I look for the biaxial strain in the (0001) plane at which the maximum zone-centre phonon frequency without LO shift of Ta2C (CdI2 type) comes to 648.29 cm⁻¹, within 3.00 cm⁻¹, using LDA in SIESTA 5.4.2. Runs were possible only at -2.4, -1.2, 0, +1.2 and +2.4 %, so the answer is limited to these settings.

At 0 %, the first result is 684.58 cm⁻¹. The result lies above the target, but the direction is not yet clear from one run, so I try -2.4 %. That gives 714.59 cm⁻¹.

A linear estimate gives about +2.9 %. The nearest setting to that is +2.4 %, where the result is 649.81 cm⁻¹. With this, the search is done. The result is within the tolerance, and it took three runs.

For reference, here are all of these runs in the order in which I carried them out.

```
strain (%)  max. phonon at Γ, no LO shift (cm⁻¹)
0                                         684.58
-2.4                                      714.59
2.4                                       649.81
```